Which of the crystals that contain boron reaches the wanted volume per atom

Which of 14 crystals that contain boron has a volume per atom of 11.8 Å³, within 0.2 Å³? The candidates were calculated one at a time with PBE in VASP 6.6.1 to answer this.

Known values of the mean atomic mass for all candidates are collected in the following table.

```json
[
  {"candidate": "NbV2B2C (P-3m1)", "mean atomic mass (u)": 38.07},
  {"candidate": "Mn2B2C (Cmcm)", "mean atomic mass (u)": 28.70},
  {"candidate": "Fe2CoNiB4 (Pm)", "mean atomic mass (u)": 34.07},
  {"candidate": "TbNi4B4 (P4_2/n)", "mean atomic mass (u)": 48.55},
  {"candidate": "Ni21Pb2B6 (Fm-3m)", "mean atomic mass (u)": 59.03},
  {"candidate": "V6Ni6B (Fd-3m)", "mean atomic mass (u)": 51.43},
  {"candidate": "ScMn2Co5B2 (P4/mbm)", "mean atomic mass (u)": 47.11},
  {"candidate": "Er3Cr7BC (P6_3/mmc)", "mean atomic mass (u)": 74.05},
  {"candidate": "Ga2InB3N6 (P3m1)", "mean atomic mass (u)": 30.89},
  {"candidate": "Cu6B2C3O3 (Pmm2)", "mean atomic mass (u)": 34.78},
  {"candidate": "Ga2BP3 (Pm)", "mean atomic mass (u)": 40.53},
  {"candidate": "ZrNiB (Pmmn)", "mean atomic mass (u)": 53.58},
  {"candidate": "InBN2 (I-42d)", "mean atomic mass (u)": 38.41},
  {"candidate": "CrB (I4_1/amd)", "mean atomic mass (u)": 31.40}
]
```

Earlier results for crystals that contain boron show that those with a higher mean atomic mass mostly have a larger volume per atom, and this guided the choice of candidates.

The first calculation, for ZrNiB, gives a volume per atom of 12.3 Å³. Since the result lies above the target, the next candidate has a lower mean atomic mass. It is TbNi4B4, at 48.55 u, and it gives 10.5 Å³. A linear estimate based on the last two results suggests a mean atomic mass of about 52.18 u. The nearest remaining candidate is V6Ni6B, at 51.43 u, with a result of 11.7 Å³. This is the crystal that was sought, and the search ends here.